For AlTlF4 (I4/mcm), the biaxial strain in the (110) plane is sought at which the volume per atom equals 13.805 Å³ to within 0.040 Å³. Each run uses PBEsol in VASP 6.6.1. The available settings are limited to -0.75, 0, +0.75 and +1.5 %.

The search begins at +0.75 %, with a result of 13.891 Å³. The value so far is too high. Since stretching a crystal usually gives it more volume, the next setting is -0.75 %, which gives 13.525 Å³. With the target bracketed by the runs at -0.75 % and +0.75 %, the next setting is 0 %, which gives 13.705 Å³. Since 13.805 Å³ falls between the results for the neighbouring settings 0 % and +0.75 %, and neither result is within the tolerance, no setting is accepted. The closest is +0.75 %, with 13.891 Å³. A straight line through both results meets the target at about +0.40 %.